The task is to find a crystal with an elastic constant C44 of 99.17 GPa, within 3.00 GPa, among 12 crystals of space group R-3m. Calculations run one by one with MACE-MPA-0 in MACE 0.3.16. The following table gives the volume per atom of each candidate. All values come from earlier calculations.

```
candidate,volume per atom (Å³)
Hf8B3NO4,12.70
Co2Ni3O5,9.85
Zr2CO,12.71
CuScO2,13.12
Ni3PtSi8,14.23
Ta2Al3Ni,14.79
Cu3Rh,12.81
BaMgSe2,28.37
MgAl,19.55
Co4Ag3Pd,14.30
YAuO2,17.08
Li2Pd3Se8S,22.08
```

Known trend for crystals of space group R-3m: as volume per atom rises, elastic constant C44 mostly falls. The choice of candidates follows this.

Starting candidate: MgAl, with 27.84 GPa.

That is too low. Next comes a crystal with a smaller volume per atom: Co2Ni3O5, at 9.85 Å³. It gives 99.49 GPa.

This crystal fits. The search is complete after two runs.